Using MACE-MPA-0 in MACE, the formation energy was calculated for one candidate at a time, to find which of 10 crystals that contain aluminium reaches −0.296 eV/atom, within 0.030 eV/atom. Earlier calculations give the following values of mean nearest-neighbour distance for the candidates.

| candidate | structure | mean nearest-neighbour distance (Å) |
|---|---|---|
| Al3In3Co2Au2 | Pm | 2.5511 |
| Al7Ni | C2/m | 2.6786 |
| LaAl2BiO6 | P4_2/mcm | 2.0412 |
| Al4In3As3P4 | R3m | 2.4695 |
| AlGaIn2Sb4 | R3m | 2.7439 |
| Al2Cu3Ru3 | R-3m | 2.5575 |
| Al2InAsP2 | P3m1 | 2.4146 |
| NbAl6W | Cmmm | 2.6447 |
| Ti3AlRh4 | Im-3m | 2.6646 |
| Al2PN | Pmn2_1 | 2.0427 |

The choice is guided by earlier results for crystals that contain aluminium. In these, crystals with a larger mean nearest-neighbour distance mostly also have a higher formation energy. Starting with Al7Ni, the calculated formation energy is −0.095 eV/atom. The result lies above the target. We therefore moved to a smaller mean nearest-neighbour distance and tried NbAl6W (2.6447 Å), which gives −0.302 eV/atom. So this is the crystal we were after, and no further candidates need checking.